The aim is to find which of 12 crystals that contain arsenic has a transverse speed of sound of 3.8 km/s, to within 0.1 km/s. The transverse speed of sound is calculated with PET-OMat-S+D3(BJ) in UPET, one candidate at a time.

For each candidate, the mean nearest-neighbour distance is already known from previous calculations and is tabulated below.

| candidate | structure | mean nearest-neighbour distance (Å) |
|---|---|---|
| Al4GaInSb2As4 | Cm | 2.50 |
| GaAs | Pa-3 | 2.44 |
| Ga3AlAs4 | P-43m | 2.46 |
| In8As5P3 | Pm | 2.59 |
| Al3SbAs2 | C222 | 2.50 |
| In4CuAgAs2Te4 | C222 | 2.62 |
| B4Sb2AsP | I-42m | 2.06 |
| Al3In3Bi3As2P | Cm | 2.54 |
| Ga2In2Sb2AsP | Pm | 2.51 |
| AlGaInAs3 | Pm | 2.49 |
| Mg2AsBr | R3m | 2.56 |
| Al4AsP3 | P-43m | 2.38 |

Previous work on crystals that contain arsenic shows that a larger mean nearest-neighbour distance usually goes with a lower transverse speed of sound. Within crystals that contain arsenic, this serves as a guide when choosing which candidate to calculate.

1. The first calculation, for Ga2In2Sb2AsP, yields 2.2 km/s.
2. The result is below the target, which points to a crystal with a smaller mean nearest-neighbour distance. Al4AsP3, whose mean nearest-neighbour distance is 2.38 Å, gives 4.1 km/s.
3. The last two results, taken on a straight line, point to a mean nearest-neighbour distance of about 2.40 Å. Of those still untried, GaAs (2.44 Å) lies closest, and it gives 2.6 km/s.

Summary of the unsuccessful search: according to the rule used and the results to date, the required mean nearest-neighbour distance lies between 2.38 Å and 2.44 Å. No candidate left untried falls in that range. Closest value: 4.1 km/s, obtained for Al4AsP3.